At which strain along [0001] under uniaxial stress does the minimum optical phonon frequency of GeSn (wurtzite) come to 37.7 cm⁻¹, within 0.4 cm⁻¹? This is answered by PBEsol calculations carried out in the unnamed code. Calculations can be carried out only at -2.4, -1.2, 0, +1.2 and +2.4 %.

At 0 %, a value of 36.0 cm⁻¹ is obtained. Too low. A second run at +2.4 % is needed to establish the direction and gives 39.3 cm⁻¹. A linear estimate from the last two runs puts the target near +1.2 %. At +1.2 %, the closest setting available, 37.8 cm⁻¹ is obtained. This result lies within the tolerance of the target value, so no further runs were made.